## Searching crystals of space group Pmm2 that contain phosphorus for a given lattice parameter a

Using rev-vdW-DF2 in CP2K, we calculate the lattice parameter a of 10 crystals of space group Pmm2 that contain phosphorus one after the other until one reaches 4.333 Å within 0.040 Å. We know the mean atomic mass of all candidates in advance, as the table below shows.

| candidate | mean atomic mass (u) |
|---|---|
| Al2In2PN3 | 44.6 |
| BaPbPI | 125.6 |
| TaNbP2 | 84.0 |
| GaInSbP | 84.3 |
| Al3InSbP3 | 51.3 |
| Al3InP3N | 37.8 |
| Al4SbAs2P | 51.3 |
| Al2B2PN3 | 18.6 |
| SrPbPI | 113.2 |
| Al4Bi2SbP | 84.8 |

Within crystals of space group Pmm2 that contain phosphorus, a crystal with a higher mean atomic mass mostly also has a larger lattice parameter a, according to earlier results. The choice of the next candidate rests on this.

For GaInSbP, our first candidate, the calculation yields 4.262 Å.

This result is too low, so we turn to a crystal with a higher mean atomic mass: Al4Bi2SbP, whose mean atomic mass is 84.8 u. It gives 4.353 Å.

The result meets the target of 4.333 Å, so this crystal is the one sought.